The task is to find, among 10 indium-doped crystals that contain oxygen, one with a change in volume per atom of 1.69 % within 0.10 %. Candidates are calculated one by one with PBEsol in VASP. The following table lists the distance to the site's neighbours for every candidate, taken from earlier calculations.

<table>
<tr><th>candidate</th><th>crystal structure</th><th>defect</th><th>mean distance to neighbours (Å)</th></tr>
<tr><td>Be3CdO4</td><td>Pm</td><td>In-doped, cell of 32 atoms</td><td>2.1759</td></tr>
<tr><td>HfWO4</td><td>Cmmm</td><td>In-doped, cell of 24 atoms</td><td>2.1805</td></tr>
<tr><td>MgMnO3</td><td>R-3</td><td>In-doped, cell of 40 atoms</td><td>2.1644</td></tr>
<tr><td>HfZn2SnO6</td><td>R3</td><td>In-doped, cell of 40 atoms</td><td>2.1124</td></tr>
<tr><td>Cu2GeO4</td><td>I4_1/amd</td><td>In-doped, cell of 28 atoms</td><td>2.0715</td></tr>
<tr><td>ScAlO3</td><td>R3c</td><td>In-doped, cell of 40 atoms</td><td>2.1259</td></tr>
<tr><td>Si3GeO8</td><td>Pmmm</td><td>In-doped, cell of 48 atoms</td><td>2.0545</td></tr>
<tr><td>Mg2TiGeO6</td><td>R3</td><td>In-doped, cell of 40 atoms</td><td>2.1364</td></tr>
<tr><td>YZnGaO4</td><td>R3m</td><td>In-doped, cell of 28 atoms</td><td>2.1353</td></tr>
<tr><td>V2Pb3O8</td><td>C2</td><td>In-doped, cell of 26 atoms</td><td>2.5643</td></tr>
</table>

The search is guided by a trend seen in earlier results for indium-doped crystals that contain oxygen: where the distance to the site's neighbours is larger, the change in volume per atom is mostly smaller. The first candidate is In-doped Si3GeO8, with a change in volume per atom of 3.72 %. The value is too high. With a larger distance to the site's neighbours of 2.1805 Å, In-doped HfWO4 is next and gives 1.73 %. Its result meets the target of 1.69 % within the tolerance, and the search among the crystals ends.